**Selecting a crystal by band gap from a set of crystals of three elements**

We want to find, among 11 crystals of three elements, a crystal with a band gap of 5.56 eV, allowing 0.20 eV either way. The band gap is calculated one candidate after another with HSE06 in VASP. We begin with the mean atomic mass, already known for each candidate and collected in the table.

| candidate | structure | mean atomic mass (u) |
|---|---|---|
| Al2GaN3 | Imm2 | 28 |
| Sn4S7O | R3m | 60 |
| NaAlTe2 | I-42d | 76 |
| MgBe2N2 | P-3m1 | 14 |
| CuBiO2 | R-3m | 76 |
| TiPdGe | half-Heusler | 76 |
| SrBiO3 | C2/m | 69 |
| Sb3As5Te6 | Pm | 108 |
| Hf3SnO8 | I-42m | 65 |
| CdSnO3 | R3c | 56 |
| MgCd2S3 | Immm | 58 |

For crystals of three elements, earlier results indicate that mean atomic mass and band gap mostly run against each other. A higher mean atomic mass tends to mean a smaller value of band gap, and we let this steer the search.

First we calculate CdSnO3 and obtain a band gap of 2.51 eV. The value lies below the target, so the next candidate should have a lower mean atomic mass. We take MgBe2N2, with 14 u, and obtain 5.43 eV. With this result the search ends, since the crystal matches the target of 5.56 eV.